In this protocol the band gap of 12 crystals that contain zirconium is calculated one crystal after the other with LDA in PySCF until one of them reaches 0.755 eV within 0.030 eV. The structures used here were not relaxed in the present calculations but had previously been relaxed with r2SCAN+D3(BJ).

To guide the search, we use the mean atomic mass, which is known for each candidate and is shown below.

```
candidate    structure  mean atomic mass (u)
ZrTiS6              Pm                  41.4
ZrSe2         P6_3/mmc                  83.1
Zr2TeSe2S         P3m1                  83.3
ZrHfSn2S8           Pm                  63.6
Zr3Se4S2         P-3m1                  72.6
ZrSnSe2S2           Pm                  72.0
ZrSeS2              Pm                  58.6
ZrPtSe2S2           Pm                  84.7
ZrSeS             P3m1                  67.4
ZrSe2         P4_2/nmc                  83.1
ZrHf2Te2Se4       P3m1                 113.3
ZrS2         CdI2 type                  51.8
```

Earlier results for crystals that contain zirconium show that those with a higher mean atomic mass mostly have a smaller band gap, and this guides the choice of the next candidate.

1. For ZrPtSe2S2, with which the search opens, the result is 0.450 eV.
2. Since the result lies below the target, we turn to a crystal with a lower mean atomic mass, namely ZrSeS at 67.4 u. It gives 0.522 eV.
3. The result is below the target, so we continue with ZrS2, a candidate with a lower mean atomic mass (51.8 u), and obtain 0.735 eV.

This lies within the tolerance around the target of 0.755 eV, so this crystal is the one sought, found after three runs.